Adjusting thickness of a film with (001) faces to set the density of states near the Fermi level of TiSi2 (Cmcm)

Calculations with PBE in SIESTA 5.4.2 were used to find the thickness of a film with (001) faces at which the density of states near the Fermi level of TiSi2 (Cmcm) came to 0.364 states/eV per atom, to within 0.020 states/eV per atom. The crystal structures had been relaxed with PBEsol before these calculations. Runs were available for 3.6, 5.3, 7.1 and 8.9 Å, and only for these.

The run at 7.1 Å came first and yielded 0.450 states/eV per atom. Since the result was too high and a single run gave no direction, a second run followed at 5.3 Å. The result was 0.470 states/eV per atom. The last step went the wrong way, so 8.9 Å, on the other side, was run next. It gave 0.363 states/eV per atom. With this the target of 0.364 states/eV per atom was met within the tolerance, and the search stopped.